Searching crystals that contain oxygen for a given band gap

The question here is which of 13 crystals that contain oxygen reaches a band gap of 4.1 eV, within 0.2 eV. Candidates are calculated one after the other with mBJ, using VASP 6.6.1. Structural relaxation was done beforehand with r2SCAN, and the values here were calculated on those structures.

Each candidate's mean atomic mass was available from the start and is listed below.

| candidate | structure | mean atomic mass (u) |
|---|---|---|
| MnSO4 | Cmcm | 25.2 |
| ScAlCu2O4 | C2/m | 32.9 |
| NaLaZrHfO6 | I-4 | 52.8 |
| BaSr2Sn4PbO12 | I4/mmm | 59.3 |
| BiSbSeO2 | Cmmm | 88.3 |
| CaTiO3 | cubic perovskite | 27.2 |
| SiCO4 | I4_1md | 17.3 |
| Al2Ge2O7 | C2/c | 28.3 |
| MgZn2CdO4 | R3m | 41.4 |
| Ti2Bi2O7 | Fd-3m | 56.9 |
| Y2Si2O7 | Fd-3m | 31.5 |
| ZnCr4CoO8 | F-43m | 32.9 |
| Na2CO3 | C2/m | 17.7 |

Within crystals that contain oxygen, previous results show an opposite trend between the two properties: as the mean atomic mass increases, the band gap mostly decreases. The next candidate is chosen with this in mind. For the first candidate, ScAlCu2O4, the calculation gives 2.2 eV. Too low, so the next choice is SiCO4, whose mean atomic mass is lower (17.3 u). The result is 6.7 eV. Drawing a straight line through the last two points gives a mean atomic mass of roughly 26.3 u for the target, and the nearest remaining candidate, CaTiO3 (27.2 u), yields 3.0 eV. A linear estimate from the last two results places the target near a mean atomic mass of 24.3 u. The closest remaining candidate is MnSO4, at 25.2 u. It gives 4.0 eV. This crystal fits the search, and no further candidates are needed.